The question here is at which biaxial strain in the (001) plane the strain normal to the plane of TiVO4 (I-4m2) reaches -2.5 %, within 0.3 %. We'll answer it with LDA calculations in VASP 6.6.1. We can only run it at -1.5, -0.75, +0.75 and +1.5 %, so those are the settings to pick from.

First try: -1.5 %, which gives 2.9 %. So far the result is too high. The physics helps here: a crystal that is stretched in a plane usually gets thinner across it. Following that, we pick +0.75 %, which comes out at -1.2 %.

A straight line through the last two runs hits the target at about +1.46 %. The nearest setting we can use is +1.5 %, which gives -2.4 %. So we're within the tolerance, and that ends the search.

All the runs we just went through are collected below, in the order they were made.

```
strain (%)  normal strain (%)
-1.5                      2.9
0.75                     -1.2
1.5                      -2.4
```